Selecting from crystals of space group P-6m2 that contain silver by maximum zone-centre phonon frequency without LO shift

We are given 10 crystals of space group P-6m2 that contain silver. We look for one whose maximum zone-centre phonon frequency without LO shift equals 273 cm⁻¹ to within 7 cm⁻¹. Each candidate is calculated separately with PET-OMat-S in UPET. Before starting, we collect the volume per atom of each candidate. These results come from earlier calculations and appear in the table below.

| candidate | volume per atom (Å³) |
|---|---|
| InNi3AgBi | 16.4 |
| Co3Ag | 12.7 |
| Sr2AgAuP2 | 23.7 |
| Co3NiCu3Ag | 12.1 |
| Sr2AgAuSb2 | 29.1 |
| TiAl2Ag | 16.6 |
| CuAgSn2 | 21.7 |
| AgAu4Sn | 19.2 |
| Sr2AgAuAs2 | 25.5 |
| VAg2PbO4 | 16.6 |

For crystals of space group P-6m2 that contain silver, earlier results link the volume per atom to the maximum zone-centre phonon frequency without LO shift. A larger volume per atom mostly comes with a lower maximum zone-centre phonon frequency without LO shift. The search follows this trend.

First we take Sr2AgAuAs2. Its maximum zone-centre phonon frequency without LO shift is 170 cm⁻¹.

The last result lies below the target. We pick CuAgSn2, since its volume per atom of 21.7 Å³ is smaller. Its result is 200 cm⁻¹.

A straight line through the last two results puts the target at a volume per atom of about 12.5 Å³. Of the remaining crystals, Co3Ag comes nearest, with 12.7 Å³. It gives 279 cm⁻¹.

This is within the tolerance. So this crystal is the one we were looking for.